At which share of N replaced by As does the volume per atom of BN (zinc blende) reach 6.9 Å³, within 0.3 Å³? We answered this with calculations using LDA in CP2K 2026.2. Calculations are available only at 0, 25, 50, 75 and 100 %, so the answer is limited to these settings.

The first run, at 100 %, gives 13.2 Å³. With the first run at an extreme setting giving too high a value, there was only one way to go, and 50 % was run next, giving 9.2 Å³.

A straight line through the last two runs reaches the target at about 21 %. The nearest available setting is 25 %, which gives 7.5 Å³. The change was in the right direction but too small, and the next run, at 0 %, goes further. It gives 5.8 Å³. None of the available settings gives a result within the tolerance of the target. The target, 6.9 Å³, sits between the results at the adjacent settings 0 % and 25 %. The closer one is 25 %, at 7.5 Å³, and linear interpolation places the target at roughly 16 %.